## A search of films with (010) faces for a specified ionisation energy

Among 10 films with (010) faces, we look for an ionisation energy of 4.6 eV, within 0.1 eV, by computing one candidate at a time with PBEsol in VASP.

For each candidate, the mean nearest-neighbour distance is known from earlier calculations, as the following table shows.

```
candidate          crystal structure    film  mean nearest-neighbour distance (Å)
MgPbS2(010)                     Pmmn  14.2 Å                                2.652
HfGeO4(010)                     Cmmm   9.9 Å                                1.936
TaVO5(010)                    P2_1/m   3.7 Å                                1.766
Ga4Sb2AsP(010)                    Cm   8.3 Å                                2.441
GaIn4AsP4(010)                    Cm   8.2 Å                                2.464
Sc2GaN3(010)                    Immm   4.5 Å                                2.120
Al3SbPN(010)                      Cm   7.3 Å                                2.073
AlGaAsP(010)                  Pmc2_1  13.6 Å                                2.376
SnSiO4(010)                     Cmmm   6.4 Å                                1.850
Sn2Pb3Te3Se2(010)               Imm2   6.3 Å                                2.878
```

The choice of candidates follows a trend seen in earlier results for films with (010) faces. In these, a larger mean nearest-neighbour distance usually comes with a lower ionisation energy.

We start with HfGeO4(010) and obtain an ionisation energy of 7.0 eV. This is too high, so we turn to a crystal with a larger mean nearest-neighbour distance: MgPbS2(010), with a mean nearest-neighbour distance of 2.652 Å, gives 4.6 eV. With this result inside the tolerance, the search identifies this crystal and concludes after two runs.